Searching films that contain selenium for a wanted ionisation energy

The task is to find which of 12 films that contain selenium has an ionisation energy of 4.85 eV, within 0.06 eV. For this, the ionisation energy of one candidate after another is calculated with PBEsol, using the unnamed code.

The table below gives the mean nearest-neighbour distance for each candidate, as obtained in earlier calculations.

| candidate | crystal structure | film | mean nearest-neighbour distance (Å) |
|---|---|---|---|
| ZnCdSeS(11-20) | R3m | 10.0 Å | 2.39 |
| Sc2SeS2(100) | I-4m2 | 7.6 Å | 2.45 |
| MgZnSe2(11-20) | R3m | 12.2 Å | 2.44 |
| Zn4CdTeSe4(010) | Imm2 | 4.1 Å | 2.41 |
| Sc2Ge2Te4Se(010) | Cm | 8.6 Å | 2.70 |
| Ag2SnTe2Se(010) | Cmc2_1 | 20.1 Å | 2.65 |
| CdSe(110) | rock salt | 4.0 Å | 2.59 |
| Be3CdSeS3(11-20) | R3m | 7.2 Å | 2.13 |
| Mg2ZnSe2S(100) | Cmc2_1 | 18.5 Å | 2.41 |
| Pb5TeSeS3(11-20) | R3m | 6.4 Å | 2.71 |
| Pb3Se2S(010) | Immm | 9.1 Å | 2.93 |
| Pb3SeS2(010) | Immm | 6.0 Å | 2.71 |

Among films that contain selenium, a larger mean nearest-neighbour distance has mostly been found together with a lower ionisation energy in earlier results. The search is guided by this rule.

The first candidate is ZnCdSeS(11-20), for which an ionisation energy of 5.71 eV is obtained.

The value is too high. The next candidate is therefore Sc2Ge2Te4Se(010), whose mean nearest-neighbour distance of 2.70 Å is larger, and 4.78 eV is found for it.

The result lies below the target. For this reason Ag2SnTe2Se(010) is taken next, as its mean nearest-neighbour distance is smaller (2.65 Å). A value of 4.81 eV is obtained.

Since the result is close enough to the target, 4.85 eV, this crystal is taken as the answer.